Among 8 crystals that contain magnesium, I look for one whose effective hole mass is 0.991 mₑ within 0.030 mₑ. Each candidate gets its own PBEsol calculation in GPAW 26.7.0. For each candidate, the minimum direct gap from earlier calculations is:

| candidate | minimum direct gap (eV) |
|---|---|
| SrMgO2 (P4/mmm) | 1.95 |
| MgZnSeS (R3m) | 1.88 |
| Mg3Ag2Te4 (P-43m) | 0.81 |
| MgZnO2 (P-6m2) | 1.94 |
| Cs2Mg2SbP (P4mm) | 0.99 |
| MgPbP2 (I-42d) | 0.44 |
| CsMgCl3 (R-3m) | 5.13 |
| Mg4CI4 (I4/mmm) | 0.54 |

Earlier results for crystals that contain magnesium show that those with a larger minimum direct gap mostly have a larger effective hole mass. I use this to choose the next candidate.

1. My first run is for MgPbP2, and the result is 0.161 mₑ.
2. Since this falls short, the next candidate should have a larger minimum direct gap. I choose SrMgO2, at 1.95 eV, and get 1.050 mₑ.
3. A straight line through the last two results puts the target at a minimum direct gap of about 1.85 eV. Of the candidates left, MgZnSeS comes nearest, with 1.88 eV, and it gives 0.320 mₑ.
4. That is too low, so I take a crystal with a larger minimum direct gap next: MgZnO2, whose minimum direct gap is 1.94 eV. It gives 1.007 mₑ.

This is the crystal I was looking for, so the search ends here.